Among 11 crystals that contain sulfur, one with a formation energy of -1.1254 eV/atom, within 0.0500 eV/atom, is sought. The formation energy is obtained with PBEsol in VASP, one candidate per run. The following table gives the known mean atomic mass of each candidate.

```
candidate     structure  mean atomic mass (u)
Zn3CdS2O2          Amm2                    51
Ba2C2S2IN2Cl         Pm                    55
KS3I                R3m                    52
Mg2AlAgS4         I-42m                    39
KGaSO              Pmm2                    39
ZnHg3SeS3            Pm                   105
CdZnS2           P4/mmm                    60
KSc2AgS4           P2/m                    46
LiCuBi2S6            R3                    68
Mg2Zn2Te3S           Pm                    74
Re3P2S3           P-62m                    90
```

In earlier results for crystals that contain sulfur, the mean atomic mass and the formation energy mostly rise together: a higher mean atomic mass comes with a higher formation energy. This is used to select candidates.

The first candidate is Ba2C2S2IN2Cl, with a formation energy of -1.0170 eV/atom. Above target. Next is KS3I, chosen for its lower mean atomic mass (52 u), with the result -0.0542 eV/atom. For KS3I, the result departs from the rule of thumb and moves away from the target. Factors besides mean atomic mass play a role here. The search proceeds. To bring the value down, Mg2AlAgS4 is calculated next, with a lower mean atomic mass of 39 u. It yields -1.0954 eV/atom. With this result the target of -1.1254 eV/atom is met, and the search stops after three runs.